### Ru (hcp): the uniaxial strain along x at which a target pressure is reached

The pressure of Ru (hcp) is to be brought to 1.0 GPa, within 0.4 GPa, by choice of the uniaxial strain along x. Runs at several settings are calculated with r2SCAN in the unnamed code. No settings other than -2.5, -1.29, -0.66, -0.37, +5.47 and +5.75 % are accessible for the runs.

The first run is made at +5.47 %, and −14.7 GPa is obtained.
Because stretching a crystal lowers the pressure in it, a value that is too low indicates on which side the next setting should lie. The setting −1.29 % was taken and yielded 4.5 GPa.
The last two runs are joined by a straight line, which meets the target at about −0.06 %. The nearest setting, −0.37 %, gives 1.2 GPa.
Since the tolerance is satisfied, the search stops at this point, after three runs.

The runs described in this section are listed below in chronological order.

| strain (%) | pressure (GPa) |
|---|---|
| 5.47 | −14.7 |
| −1.29 | 4.5 |
| −0.37 | 1.2 |